I am searching for the pressure that brings the density of states near the Fermi level of HgBiO2 (P4mm) to 0.98 states/eV per atom, within 0.01 states/eV per atom. Each run is a PBE calculation in Quantum ESPRESSO 7.5. My runs have to be done at one of 0, 2, 4 and 8 GPa.

First setting tried: 0 GPa. Result: 1.04 states/eV per atom. My starting point was already at the end of the range, and the result there was too high. That leaves only one direction to go, so the next run was 2 GPa, which gave 1.03 states/eV per atom.

Still short of the target after a step the right way. I tried 4 GPa, further on: 0.98 states/eV per atom. Close enough to 0.98 states/eV per atom. Search done.